Adjusting the biaxial strain in the (0001) plane to reach a target density of states near the Fermi level in NiSb (NiAs type)

We look for the biaxial strain in the (0001) plane at which NiSb (NiAs type) has a density of states near the Fermi level of 0.613 states/eV per atom. A result within 0.005 states/eV per atom of this counts as a match. All runs use PBE in SIESTA 5.4.2. It helps to know from the start that runs are possible only at -1.5, -0.75, 0, +0.75 and +1.5 % and at no setting in between.

The search starts at 0 %, where the result is 0.588 states/eV per atom. We are too low so far. A single run does not show which way to go, so a second run at +1.5 % is needed. It gives 0.641 states/eV per atom.

If we draw a straight line through the last two results, it meets the target at roughly +0.71 %. We take the closest available setting, +0.75 %, and get 0.616 states/eV per atom. Because this is within the tolerance, the search is finished after three runs.